At which share of Ti replaced by Ge does the mean nearest-neighbour distance of TiO2 (P3_221) come to 1.774 Å, within a tolerance of 0.003 Å? This is established through calculations with r2SCAN using VASP 6.6.1. For this purpose, computations are limited to the values 0, 33.3, 66.7 and 100 %.

The search begins at 66.7 %, where the result is 1.751 Å. The value falls short of the target, but one run gives no indication of the direction to take. A second run at 100 % gives 1.746 Å. The value moved away from the target. The direction is therefore reversed, and a run at 33.3 % produces 1.772 Å. The target is thereby reached within the tolerance, and the search closes after three runs.